At what biaxial strain in the (001) plane is the density of GaAl3N4 (Pm) 3.83 g/cm³, to within 0.01 g/cm³? We find out with SevenNet-0 calculations in SevenNet 0.13.0. Runs are possible only at 0, +0.75, +1.5 and +2.25 %.

Starting at 0 %, the calculation returns 3.94 g/cm³.
The value so far is too high. Since stretching a crystal usually lowers its density, the next run uses +1.5 %. It gives 3.87 g/cm³.
The last two runs, joined by a straight line, point to about +2.36 %. The next run, at +2.25 %, the nearest available setting, gives 3.83 g/cm³.
At +2.25 %, with 3.83 g/cm³, the target of 3.83 g/cm³ is met. The search takes three runs.